This section seeks the pressure for which CoGe (P2_13) attains a minimum optical phonon frequency of 141 cm⁻¹, allowing a deviation of 1 cm⁻¹. The minimum optical phonon frequency is calculated with PBE using Quantum ESPRESSO. Runs were possible at 0, 5, 10, 15 and 20 GPa only, and the discussion below is confined to these settings.

The first calculation, at 0 GPa, gives 134 cm⁻¹.

With the initial run placed at the end of the range and its result lying below the target, every remaining candidate setting lies on a single side. Of these, 5 GPa is taken next, and it gives 141 cm⁻¹. This lies within the tolerance, and the search therefore ends after two runs.